The task is to find the biaxial strain in the (0001) plane at which BaZnO2 (P3_121) has a density of 5.53 g/cm³, to within 0.01 g/cm³, using calculations with CHGNet 0.3.0 in the chgnet package. For this task, the runs have been set up at -0.75, 0, +0.75 and +1.5 % and at no other settings.

A first run at -0.75 % gives a value of 5.57 g/cm³.

Since the value is too high and stretching a crystal usually lowers its density, there is no need to test settings on the other side. The next run, at 0 %, produces 5.53 g/cm³. This result is within the tolerance, which completes the search.